**Thickness of a film with (110) faces needed for a given ionisation energy in BN (zinc blende)**

At what thickness of a film with (110) faces is the ionisation energy of BN (zinc blende) equal to 6.52 eV, within 0.01 eV? PBEsol calculations in GPAW give the answer. Atomic positions and cells were first relaxed with PBE. The available settings are 5.1, 6.4, 7.7 and 9 Å, and no others can be run.

A run at 9 Å yields 6.70 eV. Starting at the extreme setting left a value that is too high. Every remaining setting lies on one side. The next run uses 6.4 Å and gives 6.58 eV.

The step helped but not enough. Going further, to 5.1 Å, gives 6.52 eV. This meets the target of 6.52 eV: 5.1 Å gives 6.52 eV.

All runs described above are collected here in the order of execution.

| thickness (Å) | ionisation energy (eV) |
|---|---|
| 9 | 6.70 |
| 6.4 | 6.58 |
| 5.1 | 6.52 |